## Screening films with (001) faces that contain silicon for a target density of states near the Fermi level

Which of 10 films with (001) faces that contain silicon has a density of states near the Fermi level within 0.02 states/eV per atom of 0.37 states/eV per atom? Candidates are calculated one by one with LDA in SIESTA.

The mean nearest-neighbour distance of each candidate is known from earlier calculations and is listed below.

```
candidate	crystal structure	film	mean nearest-neighbour distance (Å)
CoNi3Si4(001)	–	11 Å, Co at the surface	2.2369
Hf3NiPd3Si2(001)	–	11 Å, Ni at the surface	2.4724
NiSi(001)	P2_13	6.8 Å	2.2845
Ni3PdSi4(001)	–	11 Å, Pd at the surface	2.2666
TiSi2(001)	Fddd	4.3 Å	2.4684
Hf3Pd3Si2Pb(001)	–	11 Å, Pb at the surface	2.5493
Zr2NiSi(001)	–	8 Å, Si at the surface	2.5167
Ni3PtSi4(001)	–	11 Å, Pt at the surface	2.2695
Hf3TaPd3Si2(001)	–	11 Å, Ta at the surface	2.5457
Ti3Si2Ge10(001)	–	11 Å, Si at the surface	2.5615
```

Among films with (001) faces that contain silicon, a larger mean nearest-neighbour distance has mostly gone with a higher density of states near the Fermi level in earlier results. The choice of candidates follows this trend.

1. For the first candidate, CoNi3Si4(001), the density of states near the Fermi level comes out as 0.34 states/eV per atom.
2. The result is too low, so the next candidate has a larger mean nearest-neighbour distance: Ni3PdSi4(001), at 2.2666 Å. It gives 0.32 states/eV per atom.
3. Contrary to the expected trend, Ni3PdSi4(001) moved the value away from the target. The mean nearest-neighbour distance is therefore not the only factor, and the search goes on. Since the value is below the target, a crystal with a larger mean nearest-neighbour distance is chosen next. This is NiSi(001) (2.2845 Å), which gives 0.37 states/eV per atom.

This crystal meets the target, which ends the search.